For TaMo3Se8 (P-6m2), we search for the biaxial strain in the (0001) plane that yields a volume per atom of 19.834 Å³, allowing a deviation of 0.050 Å³. Each trial is a calculation with PBE+D3(BJ) in GPAW. In answering it, we can draw only on calculations at -1.6, -0.8, 0, +0.8 and +1.6 %, the settings at which runs are possible.

Starting at -1.6 %, we obtain 19.557 Å³. The result up to this point is too low. It is known that stretching a crystal usually gives it more volume, so the setting has to be shifted accordingly, and with 0 % the calculation gives 20.075 Å³.

A linear estimate from the last two runs places the target at roughly -0.74 %, so the next run is at the nearest available setting, -0.8 %. It gives 19.813 Å³. That is within the tolerance around the target of 19.834 Å³, which brings the search to an end.